Sought: the biaxial strain in the (001) plane that gives Zr2VRu3Si3 (Amm2) a density of 7.580 g/cm³ ± 0.020 g/cm³. Method: PBEsol. Program: GPAW 26.7.0. Calculations are available only at -1, 0, +1 and +2 %.

The search begins at +1 % with a result of 7.622 g/cm³.

It is known that stretching a crystal usually lowers its density. As the value so far is too high, the search continued with +2 %. The result was 7.532 g/cm³.

Between the adjacent settings +1 % and +2 % the result passes the target 7.580 g/cm³, but neither value is within the tolerance. The nearest result belongs to +1 % and is 7.622 g/cm³. Interpolating linearly, the target would be reached at about +1.5 %.